The aim here is to find the biaxial strain in the (001) plane at which the mean nearest-neighbour distance of Zr2HfTiN4 (Imm2) reaches 2.2311 Å, within 0.0004 Å. Calculations with PET-MAD-S 1.6 in UPET 0.3.1 provide the answer. Runs are available at -0.75, 0, +0.75 and +1.5 % and at no other settings.

A first calculation at -0.75 % yields 2.2166 Å. It is known that stretching a crystal usually moves its atoms apart. Since the value found so far is too low, the search shifts accordingly to +0.75 %, where the result is 2.2312 Å. That is within the tolerance, so the search ends there, after two runs. To reach exactly 2.2311 Å, interpolation between the runs points to about +0.740 %.